The aim is to find the share of Nb replaced by V giving TaNbN (Cm) a density of 11.398 g/cm³, accurate to 0.020 g/cm³. Each run is a rev-vdW-DF2 calculation in CP2K. The set of possible runs is fixed: 0, 33.3, 66.7 and 100 %.

At 33.3 %, the first value obtained is 11.709 g/cm³.

That is too high, and a single run does not show which way to go, so a second run is made at 66.7 %. It gives 11.546 g/cm³.

A linear estimate from the last two runs gives about 97 %. The nearest setting we can use is 100 %, and it yields 11.401 g/cm³.

That is within the tolerance, and the search is complete.

The runs mentioned on this page are tabulated below in the sequence they were done.

| share replaced (%) | density (g/cm³) |
|---|---|
| 33.3 | 11.709 |
| 66.7 | 11.546 |
| 100 | 11.401 |